This section locates the pressure at which the calculated product of resistivity and mean free path of MgB2 (P6/mmm) equals 8.923 ×10⁻¹⁶ Ω m², within 0.020 ×10⁻¹⁶ Ω m². All runs use PBE in GPAW. No setting other than 0, 3, 6 and 9 GPa can be sampled.

The search begins at 0 GPa, with a result of 9.061 ×10⁻¹⁶ Ω m².
The first run used a setting at one end of the available range and gave a value above the target, so only settings on one side remain. The next run, at 3 GPa, gives 8.918 ×10⁻¹⁶ Ω m².
This value falls inside the tolerance, which concludes the search.